Target: a c-axis phonon-limited resistivity at 300 K of 12.0 μΩ cm, within 0.8 μΩ cm, among 13 crystals of two elements. Each candidate is calculated in turn with r2SCAN in the unnamed plane-wave code. Known values of the Drude plasma energy, from earlier calculations, are as follows.

```
candidate  structure  Drude plasma energy (eV)
TaAu          P4/mmm                     6.858
AuPd            R-3m                     6.006
AuRh          P4/nmm                     4.956
InPd5          P-62m                     4.867
AgPd            R-3m                     6.433
TaPt          P4/mmm                     6.574
TaNi          P4/nmm                     4.843
InCu5          P-62m                     8.112
InAg5          P-62m                     7.657
PdPt            R-3m                     7.657
CuPd            R-3m                     6.717
TaPd          P4/nmm                     4.940
TiN         P6_3/mmc                     5.616
```

Guided by earlier results for crystals of two elements, where a higher Drude plasma energy mostly came with a lower c-axis phonon-limited resistivity at 300 K, the search picks candidates accordingly.

First up is TaNi, at 23.1 μΩ cm. Too high. Moving to a higher Drude plasma energy, the next candidate is AgPd (6.433 eV), which gives 2.2 μΩ cm. A straight line through the last two results puts the target at a Drude plasma energy of about 5.687 eV. Of the remaining candidates, TiN comes nearest (5.616 eV), and it gives 12.7 μΩ cm. This is the crystal the search was looking for, so it ends here.